SrSe (rock salt): setting the density by pressure

The question is which pressure brings the density of SrSe (rock salt) to 5.3 g/cm³, within 0.1 g/cm³. Calculations with PBEsol in Quantum ESPRESSO answer it. The set of possible settings is limited to 0, 2, 4 and 8 GPa.

First setting: 0 GPa. Result: 4.7 g/cm³.

So far the result is too low. Since pressure raises the density, the next setting is 4 GPa. It gave 5.0 g/cm³.

A straight line through the last two results points to roughly 8.0 GPa. The next run uses 8 GPa, the nearest setting. It yields 5.3 g/cm³.

This matches the target within the tolerance. The search ends here.